**Pressure needed for a target lattice parameter a in TiNbIr2O8 (Cmmm)**

Target: a lattice parameter a of 6.475 Å for TiNbIr2O8 (Cmmm), within 0.006 Å. Setting varied: pressure. Method: PBE in VASP. Values are available at 0, 4, 8 and 12 GPa. Other settings have no entries.

The search begins at 0 GPa, with a result of 6.556 Å. Because pressure usually shortens the lattice parameters, a value that is too high calls for a move to 4 GPa. The run with 4 GPa gives 6.513 Å. By a straight line through the last two points, the target lies at about 7.5 GPa. Nearest setting: 8 GPa. Result: 6.473 Å. The target is met at 8 GPa, with 6.473 Å, after three runs.